At which strain along [001] under uniaxial stress does the density of Ta3SbO10 (Pmm2) reach 7.04 g/cm³, within 0.01 g/cm³? I ran PBEsol calculations in VASP 6.6.1 to find out. The settings we could run are -1.2, 0, +1.2 and +2.4 %. Nothing in between was computed.

Starting point 0 %, result 7.08 g/cm³. The value so far is too high. Since stretching a crystal usually lowers its density, the next run goes to +1.2 %, which gives 7.04 g/cm³. Close enough to the target of 7.04 g/cm³. Done after two runs.